Among 12 films with (010) faces, the aim is one with an ionisation energy of 5.375 eV, give or take 0.070 eV. The ionisation energy is calculated with PBEsol in VASP for one candidate after another.

Each candidate's band gap has been calculated before, and the values are listed below.

```
candidate          crystal structure                     film  band gap (eV)
Sc3InN4(010)                    C2/m                    6.4 Å            1.0
NaBiS2(010)                     Fdd2                    5.8 Å            1.0
Si2Ge3C(010)                      Cm                    7.2 Å            0.2
Al2GaBSb2As2(010)                 Cm                    8.0 Å            0.8
Ga2Se3(010)                        –  12 Å, Se at the surface            1.3
OsP2(010)                       Pnnm                   17.7 Å            0.6
AlGa2AsP2(010)                  Imm2                    3.9 Å            1.8
Sr3As4(010)                     Fdd2                    4.4 Å            1.1
Al2PN(010)                        Cm                    5.2 Å            1.7
AlGaB2N4(010)                     Cm                    7.1 Å            2.1
ZrSiN2F2(010)                      –    7 Å, F at the surface            2.7
HfTiO4(010)                       Pc                   15.8 Å            3.1
```

For films with (010) faces, earlier calculations suggest that the ionisation energy is mostly higher when the band gap is larger. The choice of candidates follows that trend.

The search starts with AlGa2AsP2(010), which gives 5.486 eV.

Above the target, then. Next in line is Ga2Se3(010), chosen for its smaller band gap of 1.3 eV, and it gives 5.387 eV.

This is the crystal the search was looking for, found after two runs.